Calculations with PBEsol in ABINIT 10.8.3 are used to find the pressure that gives KLiH2S2 (P-4m2) a lattice parameter c of 3.31 Å, with a tolerance of 0.03 Å. Runs are available at 0, 4, 8 and 12 GPa and at no intermediate or further settings.

The first calculation is done at 0 GPa and gives 3.81 Å.
It is known that pressure usually shortens the lattice parameters. With the current value too high, this points to 8 GPa as the next setting. The run gave 3.37 Å.
The change was in the right direction but too small. Going further, to 12 GPa, gives 3.30 Å.
This is sufficiently close to the target of 3.31 Å, so the search ends after three runs.